Using GPAW and revPBE, we sought the pressure at which the minimum direct gap of Ta3VSe10 (Amm2) comes to 0.249 eV, with a tolerance of 0.006 eV. All crystal structures had been relaxed with r2SCAN before these calculations. The calculations are limited to 0, 0.5, 1 and 1.5 GPa.

A first calculation at 0.5 GPa yields 0.290 eV.

This exceeds the target, but a single run cannot show the direction. At 0 GPa, the second run yields 0.330 eV.

A linear estimate from the last two runs puts the target at about 1.01 GPa, so we run the closest setting, 1 GPa, and get 0.246 eV.

That is within tolerance, so no further run is needed. The search took three runs.